At what strain along [0001] under uniaxial stress is the transverse strain of Si3Ge3N8 (P-6) 0.38 %, to within 0.04 %? We find out with PBE calculations in GPAW. Runs are possible only at -2, -1, +1 and +2 %.

The first run, at +2 %, gives -0.39 %. With the value too low, the search turns to +1 %, because a crystal that is stretched in one direction usually shrinks across it. The run gives -0.20 %. By a straight line through the two latest runs, the target falls at about -2.1 %. The closest setting, -2 %, yields 0.39 %. With this result inside the tolerance, the search ends. It takes three runs in all.

The table below lists all runs in the order in which they were made.

| strain (%) | transverse strain (%) |
|---|---|
| 2 | -0.39 |
| 1 | -0.20 |
| -2 | 0.39 |